We search 9 crystals of space group P4/mmm for a longitudinal speed of sound of 8.0 km/s, within 0.1 km/s, calculating one candidate at a time with rigid-ion Morse in LAMMPS 22 Jul 2025. Below, the mean atomic mass is listed for each candidate. These values are already known.

\begin{tabular}{lr}
\hline
candidate & mean atomic mass (u) \\
\hline
BaCaSn2O6 & 51.1 \\
Ba3Ti2SnO9 & 51.4 \\
SrCaGe2O6 & 36.9 \\
SrZnSn2O6 & 48.6 \\
Ba4CaSn5O15 & 56.9 \\
BaSrZr2O6 & 50.3 \\
CaTi2ZnO6 & 29.7 \\
Ca2TiSnO6 & 34.3 \\
Ba2ZrSnO6 & 58.1 \\
\hline
\end{tabular}

Within crystals of space group P4/mmm, earlier results link a higher mean atomic mass to a lower longitudinal speed of sound in most cases. This points the search to the next candidate.

We begin with Ba4CaSn5O15. Its longitudinal speed of sound comes out as 6.3 km/s. This is too low, so a crystal with a lower mean atomic mass is next: Ca2TiSnO6, with 34.3 u. It gives 8.0 km/s. This crystal is therefore the one sought, and the search ends after two runs.